This record asks which of 11 crystals of space group C2/m has a band gap of 0.67 eV, to within 0.05 eV. The band gap is calculated for one candidate at a time with r2SCAN+D3(BJ) in GPAW. The table below gives the known mean atomic mass for every candidate.

```
candidate   mean atomic mass (u)
Zr2Hf3S10                  69.23
TiPt3Se8                  105.41
InS                        73.44
ZrHf4Se10                 106.33
Bi4Te3Se3                 145.56
InCuBr4                    83.00
InCuI4                    114.33
InCuCl4                    53.36
Bi2Sb2Te5S                133.15
GeP                        51.80
PtSn2S6                    69.43
```

Among crystals of space group C2/m, a higher mean atomic mass has mostly gone with a smaller band gap in earlier results. The search used this as a guide.

Starting with InS, the calculated band gap is 1.49 eV.

With the result too high, the next choice is InCuI4, which has a higher mean atomic mass (114.33 u). The calculation gives 0.26 eV.

On a linear estimate the target corresponds to a mean atomic mass of about 100.70 u. Among those left, TiPt3Se8 lies closest with 105.41 u. Its result is 0.00 eV.

The result for TiPt3Se8 moved away from the target, against the rule of thumb, so mean atomic mass does not decide the matter on its own. The search continues. With the result too low, the next choice is InCuBr4, which has a lower mean atomic mass (83.00 u). The calculation gives 0.70 eV.

The result lies within the tolerance, which makes this the crystal being looked for.